**Finding the share of N replaced by P at which BN (Fmm2) has the desired lattice parameter a**

This search concerns BN (Fmm2): which share of N replaced by P brings its lattice parameter a to 2.5173 Å, within 0.0300 Å? Each run is a calculation with r2SCAN+rVV10 in VASP. The available settings are limited to 0, 25, 50, 75 and 100 %, and no runs can be made at other values.

At 25 %, the first calculation yields 2.6916 Å.

Since the result lies above the target and the direction is not yet known, a second run is made at 0 %, giving 2.5040 Å.

This agrees with the target of 2.5173 Å within the tolerance. The search stops.